# Looking for a target minimum direct gap among crystals of four elements

We are looking for a crystal among 10 crystals of four elements with a minimum direct gap of 3.34 eV, give or take 0.10 eV. Each candidate is calculated in turn with PBE0 in VASP 6.6.1. These calculations start from structures that had already been relaxed with PBEsol.

Here are the candidates with their known mean atomic mass:

```
candidate    structure  mean atomic mass (u)
AlGaB2N4            Cm                 21.79
SrHf2CdO6        Fm-3m                 65.30
Sc3GaInN5         I4mm                 38.94
Ba2TiSnO6        Fm-3m                 53.72
Na2NbNO6           R32                 24.89
CaTi2PbO6        I-42m                 43.90
MgZnCd2Te4        P3m1                103.11
HfTiPb2O6         Pmm2                 73.68
AlGa3In2As6       P3m1                 76.28
ScAlGaN3          P3m1                 30.61
```

For crystals of four elements, earlier results suggest that the mean atomic mass and the minimum direct gap tend to move in opposite directions: a higher mean atomic mass mostly means a smaller minimum direct gap. That guides which candidate to try.

Our first calculation is for Ba2TiSnO6. The result is 5.40 eV. The result is above the target, so we move to a higher mean atomic mass and try AlGa3In2As6, at 76.28 u. It gives 1.49 eV. A straight line through the last two results puts the target at a mean atomic mass of about 65.61 u. Of the candidates left, SrHf2CdO6 comes nearest (65.30 u), and it gives 1.94 eV. After three runs, the search ends without a hit. The results and the search rule point to a mean atomic mass between 53.72 u and 65.30 u for the crystal we are after, and no candidate left on the list sits there. Closest result: SrHf2CdO6, with 1.94 eV.